Finding the share of V replaced by W that gives V (bcc) a chosen mean nearest-neighbour distance

The question here is which share of V replaced by W brings the mean nearest-neighbour distance of V (bcc) to 2.6110 Å within 0.0090 Å. It is answered with PBEsol calculations in VASP 6.6.1. The choice is limited to 0, 25, 50, 75 and 100 %, because runs were possible only at these settings.

We start at 75 %, which gives 2.6916 Å. Too high so far, and with only one run the direction is not known. A second run at 100 % gives 2.7331 Å. The last two runs give a linear estimate of about 26 %. The nearest setting to this is 25 %, where the result is 2.6059 Å. This meets the target within the tolerance, which ended the search.

All of these runs are collected in the following table in the order they were carried out.

```
share replaced (%)  mean nearest-neighbour distance (Å)
75                                               2.6916
100                                              2.7331
25                                               2.6059
```